## Screening crystals that contain indium for a chosen value of the effective hole mass

We have 11 crystals that contain indium and want one with an effective hole mass of 0.19 mₑ, give or take 0.04 mₑ. The effective hole mass is obtained from revTPSS calculations in VASP, for one candidate after another. The crystal structures had been relaxed beforehand with a different method, PBEsol.

The minimum direct gap of each candidate is known from earlier calculations and is listed below.

| candidate | structure | minimum direct gap (eV) |
|---|---|---|
| Sc3GaIn2N6 | P3m1 | 1.188 |
| AlIn2As3 | Imm2 | 0.552 |
| AlIn2AsP2 | P3m1 | 0.834 |
| Li3InH8N4 | I-4 | 1.362 |
| AlIn2Sb3 | Imm2 | 0.471 |
| Al2InAs2P | I-4m2 | 1.393 |
| Al3In2AsP4 | R3m | 1.828 |
| Al2InAsP2 | P3m1 | 1.330 |
| AlGa3In2N6 | Cm | 0.937 |
| InB3N4 | P-43m | 3.410 |
| In4SbP3 | I-42m | 0.354 |

Among crystals that contain indium, a larger minimum direct gap has mostly gone together with a larger effective hole mass in earlier results, and we use this to choose.

The first candidate is Al2InAsP2, with an effective hole mass of 0.24 mₑ. The value exceeds the target, so we turn to a crystal with a smaller minimum direct gap. For AlGa3In2N6, at 0.937 eV, the result is 0.31 mₑ. This is a step in the wrong direction: AlGa3In2N6 departs from the target despite the rule of thumb. So the minimum direct gap does not decide everything, and we carry on. To bring the value down, we pick AlIn2AsP2, whose minimum direct gap of 0.834 eV is smaller. This yields 0.17 mₑ. That matches 0.19 mₑ within the tolerance, so this crystal is the one sought, found after three runs.